Among 11 crystals of space group Imm2, we seek one with a volume per atom of 33.4 Å³ within 0.8 Å³. The volume per atom is calculated for one candidate at a time with PET-MAD-S 1.6 in UPET 0.3.1.

The table below lists the previously known mean atomic mass of each candidate.

| candidate | mean atomic mass (u) |
|---|---|
| AlIn2N3 | 49.8 |
| GeBi2Te2S2 | 115.7 |
| Ti3MoCN | 44.3 |
| Ti2MoCN2 | 38.6 |
| YSc2In2N5 | 47.8 |
| Cd5Te4S | 110.5 |
| Ga2InSbAs2 | 87.6 |
| Sc2GeTe3Se | 89.2 |
| Cd3TeSeS | 96.0 |
| Cu2GeO3 | 41.3 |
| TiTaNbN3 | 60.6 |

Earlier results for crystals of space group Imm2 show that those with a higher mean atomic mass mostly also have a larger volume per atom. This tendency guides the choice of candidates. The first candidate is YSc2In2N5, with a calculated volume per atom of 12.5 Å³. The result being too low, the search proceeds to Cd5Te4S, whose mean atomic mass of 110.5 u is higher. It returns 33.0 Å³. Accordingly, this is the crystal in question, and the search ends here.